## Target film height for WPI (single layer): search over biaxial strain in its plane

The question for WPI (single layer) is which biaxial strain in its plane gives a film height of 3.209 Å within 0.006 Å. Runs with MACE-MPA-0 in MACE settle it. The setting can take the values -3, -1.5, 0, +1.5 and +3 %, and runs at intermediate settings are not possible.

A first run at 0 % yields 3.250 Å. The first value is too high, and one point gives no direction. The run at +3 % returns 3.207 Å. The result is close enough to 3.209 Å, and no further runs are needed.